This section describes a search for the biaxial strain in the (0001) plane that brings the mean nearest-neighbour distance of Zn2GeSnO6 (R3) to 1.9307 Å, within 0.0010 Å. All runs use PBEsol in VASP 6.6.1. Calculations are available only at the following settings: -1.6, -0.8, 0, +0.8 and +1.6 %.

An initial calculation at 0 % yields 1.9436 Å. The present value is too high. As stretching a crystal usually moves its atoms apart, the appropriate next setting is -1.6 %. The calculation at this setting gives 1.9305 Å. This result is within the tolerance, and the search ends after two runs. From the runs on either side, the setting that gives exactly 1.9307 Å is estimated by interpolation to be about -1.576 %.